**Worked example: tuning the minimum direct gap of ZrAsBr (single layer) through the biaxial strain in its plane**

The task in this exercise is to find the biaxial strain in its plane that brings the minimum direct gap of ZrAsBr (single layer) to 1.809 eV, to within 0.020 eV, using PBEsol as implemented in VASP. Calculations are available only at the following settings: 0, +1, +2 and +4 %.

To start, we try 0 %, which gives 1.748 eV.

Since the opening run sat at an end of the available settings and fell short of the target, the search can move in one direction only. The next candidate is +2 %, which yields 1.900 eV.

A straight line through the last two runs reaches the target at about +0.8 %. The nearest available setting is +1 %, which gives 1.856 eV.

Here the search ends without success. The results for 0 % and +1 %, two neighbouring settings, bracket the target of 1.809 eV, and neither is close enough. We report +1 % as the closest, with 1.856 eV. A straight line between the two would reach the target at about +0.6 %.